### Selecting from crystals of two elements for a required maximum zone-centre phonon frequency without LO shift

Among 9 crystals of two elements, we search for one whose maximum zone-centre phonon frequency without LO shift is 156 cm⁻¹ within 20 cm⁻¹. The candidates are calculated one by one with r2SCAN+D3(BJ), using the unnamed code.

We start from the known mean atomic mass of each candidate, listed here.

```
candidate,structure,mean atomic mass (u)
Li2O,antifluorite,9.96
WSe2,P6_3/mmc,113.93
Bi2Te3,R-3m,160.15
GeO2,Pbcn,34.88
ZrO2,R-3m,41.07
MoO2,R3m,42.65
ZrS2,R-3m,51.78
ZrTe2,R-3m,115.47
ZrSe2,R-3m,83.06
```

In crystals of two elements, as earlier results show, the maximum zone-centre phonon frequency without LO shift mostly decreases as the mean atomic mass becomes higher. This served as our guide in the search. We start with ZrO2, which gives 573 cm⁻¹. The result is above the target. We therefore pick ZrTe2, whose mean atomic mass is higher at 115.47 u, and obtain 225 cm⁻¹. Since the value is too high, the next choice is Bi2Te3, with a higher mean atomic mass of 160.15 u. Its result is 146 cm⁻¹. This crystal is the one the search was after. Finding it took three runs in total.